The aim was to find the thickness of a film with (110) faces at which the band gap of AlP (zinc blende) reached 1.87 eV, within 0.04 eV. This was determined by calculations with HSE06@PBE in GPAW 26.7.0. The geometries used here came from an earlier relaxation with PBE. At no setting other than 5.8, 9.7, 13.6 and 17.5 Å was a run possible.

The first run, at 5.8 Å, gave 1.12 eV. The first run, at an extreme setting, had fallen short of the target. With only one direction open, 9.7 Å came next. Its result was 1.74 eV. The last step had gone the right way but not far enough, so the next run was made further on, at 17.5 Å. It gave 1.89 eV. This lay within the tolerance, and no further settings were tried.